Search over pressure for a prescribed density of Mg2CdAg (Heusler)

The question addressed here is which pressure gives Mg2CdAg (Heusler) a density of 6.25 g/cm³, with a tolerance of 0.03 g/cm³. The answer is obtained from PBEsol calculations in VASP. The set of admissible settings is restricted to 0, 2, 4 and 8 GPa.

An initial calculation at 0 GPa yields 5.90 g/cm³. With the value too low, the relation that pressure raises the density determines the side on which to continue. The run at 2 GPa returns 6.08 g/cm³.

From the last two points, a linear estimate puts the target at roughly 3.9 GPa. Using 4 GPa, the nearest available setting, the calculation gives 6.24 g/cm³. The result matches the target within the tolerance, and the workflow stops after three runs.